Goal: find the biaxial strain in the (001) plane that brings the volume per atom of ZrHf3Se2S6 (Pm) to 24.1 Å³ within 0.1 Å³, using PET-MAD-S 1.6+D3(BJ) calculations in UPET. For this check, calculations are possible at 0, +1.5, +3 and +4.5 % only, and I cannot add intermediate settings.

A first calculation at 0 % yields 23.2 Å³. It is known that stretching a crystal usually gives it more volume. The value I have is too low, so I stepped to +3 % on the appropriate side and obtained 24.1 Å³. The result is within tolerance of the target, so no further runs are needed. Total: two runs.